## Minimum direct gap of Ga4As3P (P3m1) as a function of pressure

Here the minimum direct gap of Ga4As3P (P3m1) should come out at 1.44 eV, within 0.01 eV. The unknown is the pressure. We search for it with G0W0@PBE runs in VASP 6.6.1. The structures were relaxed beforehand with PBE. Bear in mind that the runs are limited to 0, 1.5, 3, 4.5 and 6 GPa.

A first calculation at 0 GPa gives 1.17 eV. Starting at an extreme setting gave a value that was too low. Only one direction is now open. The next run uses 3 GPa and returns 1.34 eV.

A straight line through the last two runs reaches the target at about 4.8 GPa. The nearest setting available is 4.5 GPa. It gives 1.39 eV. A linear estimate from the last two points puts the target near 6.0 GPa. We run at 6 GPa, the closest setting on offer, and get 1.45 eV. This meets the target of 1.44 eV. We stop here.